**Determination of the pressure that gives BaZrSe3 (P6_3/mmc) the required volume per atom**

The question addressed here is which pressure gives BaZrSe3 (P6_3/mmc) a volume per atom of 28.5 Å³, with a tolerance of 0.1 Å³. The answer is obtained from PBE calculations in VASP 6.6.1. The set of admissible settings is restricted to 0, 1, 2 and 3 GPa.

The first run, at 0 GPa, gives 29.2 Å³. The present value is too high. As pressure lowers the volume per atom, the appropriate next setting is 1 GPa. The calculation at this setting gives 28.4 Å³. The deviation from 28.5 Å³ is within the tolerance. The search is therefore complete after two runs. From the runs on either side, the setting that gives exactly 28.5 Å³ is estimated by interpolation to be about 0.87 GPa.